Calculations with rev-vdW-DF2 in CP2K 2026.2, made one candidate at a time, are used to find which of 13 crystals of three elements reaches a density of 6.0 g/cm³, within 0.3 g/cm³.

For every candidate, the mean atomic mass is known in advance:

```
candidate  structure  mean atomic mass (u)
Ge4Se3S           Pm                    70
GeSnTe2       Pmc2_1                   112
Pt2SiGe       Pmc2_1                   123
Ta4PI           P4mm                   147
Sc2Ge2Te5        R3m                    97
NbSnS4          P2/m                    57
Cs4HgP2         R-3m                   113
LaZrN2          R-3m                    65
Al2W3Mo3         R32                   112
SnSeS           P3m1                    77
Al5BN6         P-62m                    19
SrWO4         I4_1/a                    56
Sn2SeS3           Pm                    69
```

Looking at earlier results for crystals of three elements, a higher mean atomic mass generally comes with a higher density. This trend, limited to crystals of three elements, shapes the search.

First up is Pt2SiGe: its density comes out at 12.6 g/cm³.

Since the value is above the target, a crystal with a lower mean atomic mass comes next. SrWO4, whose mean atomic mass is 56 u, yields 6.2 g/cm³.

With 6.2 g/cm³, SrWO4 hits the target of 6.0 g/cm³, after two runs in total.